# Tuning the in-plane stress of AlP (zinc blende) by biaxial strain in the (111) plane

For AlP (zinc blende), the biaxial strain in the (111) plane is varied until the in-plane stress is 0.973 GPa within 0.200 GPa. All runs use GFN1-xTB in tblite. The settings open to calculation are -1.6, -0.8, +0.8 and +1.6 %, and no others.

A first run at -1.6 % yields -2.631 GPa. The current value is too low. It is known that more stretching needs more tensile stress. The next setting is therefore +0.8 %, giving 1.094 GPa. This is within the tolerance. The search is complete after two runs.